## Progress on finding the strain along the line at right angles to a shortest lattice vector under uniaxial stress that gives TiSeS (single layer) the wanted mean nearest-neighbour distance

At what strain along the line at right angles to a shortest lattice vector under uniaxial stress does the mean nearest-neighbour distance of TiSeS (single layer) come to 2.3783 Å, within 0.0009 Å? To answer this, we ran calculations with GFN1-xTB in tblite 0.8.0 at a sequence of settings. The set of settings we were able to run comprises -2.4, -1.2, 0, +1.2 and +2.4 % and nothing else.

The first run, at 0 %, gave 2.3639 Å. As the value fell short of the target and one point could not show the way, we added a run at +1.2 %, which returned 2.3612 Å. That step was in the wrong direction, and turning to the other side at -1.2 % gave 2.3696 Å. Following a straight line through the previous two results, we expected to meet the target at about -3.7 %. The closest available setting, -2.4 %, gave 2.3782 Å. This lies within the tolerance, so the search ended here after four runs.